The aim here is a density of 8.759 g/cm³ for ZrMo2 (cubic Laves), accurate to 0.004 g/cm³, and the setting to vary is the strain along [110] under uniaxial stress. All runs use PBEsol in VASP 6.6.1. The calculations are limited to a fixed set of settings, namely -1.6, -0.8, 0, +0.8 and +1.6 %, and no values in between are available.

The first calculation is done at 0 %. It gives 8.798 g/cm³. The value so far is too high. Since stretching a crystal usually lowers its density, the next setting should lie on the side this indicates, and so we take +0.8 %, which gives 8.777 g/cm³. If we draw a straight line through the last two points, it meets the target near +1.49 %. We take +1.6 %, the closest setting we have, and obtain 8.757 g/cm³. This result is within the tolerance, so the search is finished.